This search asks which share of B replaced by C gives CoNiB2 (Amm2) a lattice parameter a of 2.9842 Å, within 0.0060 Å. The calculations are done with PET-OMat-S in UPET. Runs can be done at 0, 8.33, 12.5 and 25 %, but not at any setting in between or beyond.

At 25 %, the first result is 2.9234 Å. Starting at one end of the range gave a value below what we want. From here the search can only go one way, so we try 8.33 %. The result is 2.9722 Å. We are getting closer but are not there yet. A run further on, at 0 %, gives 3.0016 Å. Between 0 % and 8.33 %, two neighbouring settings, the result crosses the target of 2.9842 Å, yet neither result is close enough to count. The best we can offer is 8.33 %, which gives 2.9722 Å. Linear interpolation places the target near 4.9 %.